Zr2HfNb2N5 (R3m): finding the biaxial strain in the (0001) plane that gives the wanted strain normal to the plane

Goal: a strain normal to the plane of 0.8 % for Zr2HfNb2N5 (R3m), within 0.2 %, by adjusting the biaxial strain in the (0001) plane. Calculations: MACE-MPA-0, MACE. I have -1.6, -0.8, +0.8 and +1.6 % to choose from when setting up runs, and nothing in between.

The first run, at -1.6 %, gives 1.9 %.

The result so far is too high. Since a crystal that is stretched in a plane usually gets thinner across it, I moved to -0.8 %, which gives 0.9 %. The target of 0.8 % is met within the tolerance, and the search stops.